Using TPSS in VASP, we calculate the band gap of 16 crystals of space group Cm one by one until a value of 3.9 eV, within 0.1 eV, turns up. All structures used here come from a prior relaxation with PBEsol.

The mean atomic masses of all candidates are available beforehand and listed here:

| candidate | mean atomic mass (u) |
|---|---|
| Sn2Sb2Se5 | 97 |
| AlGa3O6 | 33 |
| ScAlGaInO6 | 35 |
| Al3Ga2InSb6 | 89 |
| GaBPN | 31 |
| AlGaB2N4 | 22 |
| GaCuTeSe | 85 |
| MgAl4SnN6 | 28 |
| AlGa2InO6 | 38 |
| Mg3HgTe2S2 | 74 |
| La4B2N2O3 | 59 |
| Y3ScGaInN6 | 48 |
| Al2In3P5 | 55 |
| GaAlAs2 | 62 |
| GaInTeSe | 98 |
| Zn10TeSe8S | 72 |

The choice is guided by earlier results for crystals of space group Cm, where a higher mean atomic mass mostly went along with a smaller band gap.

1. The calculation for Al2In3P5, our first candidate, gives a band gap of 1.3 eV.
2. That's too low, so next is a crystal with a lower mean atomic mass: MgAl4SnN6, at 28 u. It gives 2.4 eV.
3. The result is below the target, which points to a crystal with a lower mean atomic mass. For AlGaB2N4, with a mean atomic mass of 22 u, the value obtained is 3.9 eV.

The value is within the tolerance, so the search ends with this crystal after three runs.